A search among crystals that contain indium for a prescribed shear modulus

Which of 11 crystals that contain indium has a shear modulus of 65 GPa, within 3 GPa? The candidates are calculated one by one with PBEsol in the unnamed plane-wave code.

For each candidate, the formation energy has been obtained in earlier calculations. These values are as follows.

\begin{tabular}{lr}
\hline
candidate & formation energy (eV/atom) \\
\hline
ScAl2In3N6 (Cm) & -0.69 \\
Al2Ga3InAsN5 (P3) & -0.59 \\
ScAlInN3 (P-3m1) & -0.98 \\
Ga3In5Sb8 (I-4m2) & -0.07 \\
ScGa2InO6 (Imm2) & -2.27 \\
InAs (Immm) & -0.06 \\
Ti2InW (P4/mmm) & -0.21 \\
BeInN (Cmce) & -0.41 \\
Al2InFe3Co6 (Immm) & -0.20 \\
In4AsP3 (Cm) & -0.20 \\
Y4InN5 (R-3m) & -1.45 \\
\hline
\end{tabular}

Among crystals that contain indium, a higher formation energy has mostly gone with a lower shear modulus in earlier results, and the search makes use of this.

The search begins with BeInN, which gives 51 GPa.

With the value too low, ScAl2In3N6 is chosen next for its lower formation energy of −0.69 eV/atom. Its result is 63 GPa.

The search is complete, since this crystal meets the target, 65 GPa.